### Tuning Mg3P2 (P-3m1) to a wanted mean nearest-neighbour distance by varying the biaxial strain in the (0001) plane

To find the biaxial strain in the (0001) plane that brings the mean nearest-neighbour distance of Mg3P2 (P-3m1) to 2.5627 Å (within 0.0020 Å), I ran a series of PBEsol calculations with Quantum ESPRESSO 7.5. For this one, runs can be done at -1, -0.5, 0, +0.5 and +1 % and nowhere in between.

The run at 0 % is the starting point, and it yields 2.5786 Å. The value so far is too high. Since stretching a crystal usually moves its atoms apart, the next setting to try is -1 %, and that gives 2.5616 Å. That meets the target within the tolerance, and the search ends here. For exactly 2.5627 Å, interpolation between the runs gives about -0.935 %.